Which of 14 films that contain oxygen has a band gap of 3.4 eV, within 0.2 eV? To answer this, the band gap is computed for each candidate in turn, with r2SCAN in VASP.

Values of mean nearest-neighbour distance from earlier calculations are available for all candidates and are given below.

| candidate | crystal structure | film | mean nearest-neighbour distance (Å) |
|---|---|---|---|
| Sr2PdO3(010) | Immm | 6.0 Å | 2.186 |
| IrRuO4(100) | P-42_1m | 8.9 Å | 1.929 |
| NaReO4(001) | I4_1/a | 8.7 Å | 1.863 |
| SiGeO4(100) | Cmmm | 9.1 Å | 1.766 |
| Li2SO4(001) | P2_1/c | 7.9 Å | 1.591 |
| Ba2YTaO6(110) | Fm-3m | 11.9 Å | 2.156 |
| MgZn2CdO4(010) | Amm2 | 3.9 Å | 1.942 |
| YAlO3(11-20) | R-3c | 8.0 Å | 1.927 |
| HfTiO4(010) | P2_12_12 | 7.6 Å | 1.912 |
| CaWO4(101) | I4_1/a | 9.5 Å | 1.885 |
| ScTaO4(001) | P2_1 | 10.3 Å | 1.992 |
| HfSiO4(110) | I4_1/amd | 4.6 Å | 1.721 |
| BaO(001) | rock salt | 11.0 Å | 2.582 |
| SbO2(001) | C2/c | 11.7 Å | 1.998 |

For films that contain oxygen, a larger mean nearest-neighbour distance has in earlier results usually been accompanied by a smaller band gap. The next candidate was selected accordingly.

For the first candidate, Li2SO4(001), the band gap comes out as 6.6 eV. To lower the result, a candidate with a larger mean nearest-neighbour distance is selected: IrRuO4(100) (1.929 Å), giving 0.0 eV. By a straight line through the last two points, the target corresponds to a mean nearest-neighbour distance of about 1.755 Å. SiGeO4(100), with 1.766 Å, is the closest of the remaining crystals and gives 3.3 eV. Its value lies within the tolerance, and it is thus the crystal sought.